Which of 12 crystals that contain titanium has a minimum direct gap of 1.565 eV, within 0.070 eV? The minimum direct gap is calculated with PBEsol in Quantum ESPRESSO 7.5, one candidate at a time. The table below lists the formation energy for each candidate, as obtained in earlier calculations.

\begin{tabular}{lr}
\hline
candidate & formation energy (eV/atom) \\
\hline
Ba4ZrHfTi2O12 (I4/mmm) & -3.32 \\
TiGeO4 (Pmn2\_1) & -2.45 \\
TiPdSi (half-Heusler) & -0.70 \\
KLaTi2O6 (P4/mmm) & -3.17 \\
BaSrZrTiO6 (I-4) & -3.31 \\
Ti2SnPb3O9 (P4mm) & -2.08 \\
Sr3HfTiO7 (I4mm) & -3.27 \\
Ti3Si3N8 (R3) & -1.19 \\
ZrTiO4 (I4\_1/amd) & -3.25 \\
Zr2HfTiO8 (P-42m) & -3.44 \\
TiGe2SnO8 (Cmmm) & -2.04 \\
SrTiSnPbO6 (P4/mmm) & -2.34 \\
\hline
\end{tabular}

The selection was guided by earlier results for crystals that contain titanium, according to which those with a higher formation energy mostly have a smaller minimum direct gap.

Starting with Ti3Si3N8, a minimum direct gap of 1.690 eV is obtained.

Above target, hence a candidate with a higher formation energy: TiPdSi (formation energy -0.70 eV/atom) gives 1.536 eV.

TiPdSi meets the target with 1.536 eV, after two runs.